### Screening bismuth-doped crystals by change in volume per atom

We look for a crystal with a change in volume per atom of 0.81 %, within 0.10 %. There are 12 bismuth-doped crystals to choose from. Each candidate is calculated on its own, with PET-OMAD-S in UPET.

Earlier calculations provide one more number per candidate, the distance to the site's neighbours. See the table.

```
candidate    crystal structure                      defect  mean distance to neighbours (Å)
ZrTi2N3                   Immm  Bi-doped, cell of 30 atoms                            2.357
MoP                    WC type  Bi-doped, cell of 36 atoms                            2.631
CdSbS2Br                  C2/m  Bi-doped, cell of 30 atoms                            2.824
Hf4CoIr3Sb4              P-43m  Bi-doped, cell of 24 atoms                            2.971
SnPbTeS                    R3m  Bi-doped, cell of 28 atoms                            2.991
SnPb3Te3Se              P4/mmm  Bi-doped, cell of 32 atoms                            3.183
WMoN2                     Pmm2  Bi-doped, cell of 32 atoms                            2.412
AuSb2                     Pa-3  Bi-doped, cell of 24 atoms                            2.877
Si7Ge                       Pm  Bi-doped, cell of 32 atoms                            2.638
CaSi2                CdI2 type  Bi-doped, cell of 27 atoms                            2.680
Cu4SeO                   P-43m  Bi-doped, cell of 24 atoms                            2.539
LiOsO3                    R-3c  Bi-doped, cell of 40 atoms                            2.217
```

This rule holds for bismuth-doped crystals in earlier results: if the distance to the site's neighbours is larger, the change in volume per atom is mostly smaller. It guides the search.

First we calculate Bi-doped Si7Ge. Its change in volume per atom is 2.03 %.

This is too high. So we pick a crystal with a larger distance to the site's neighbours: Bi-doped CdSbS2Br, with 2.824 Å. It gives 2.41 %.

The result for Bi-doped CdSbS2Br moved away from the target. This goes against the rule of thumb. So the distance to the site's neighbours is not all that counts. We continue the search. To lower the result, we selected a crystal with a larger distance to the site's neighbours: Bi-doped SnPb3Te3Se, at 3.183 Å. Its calculation yields 0.87 %.

This matches the target of 0.81 %. The search ends here.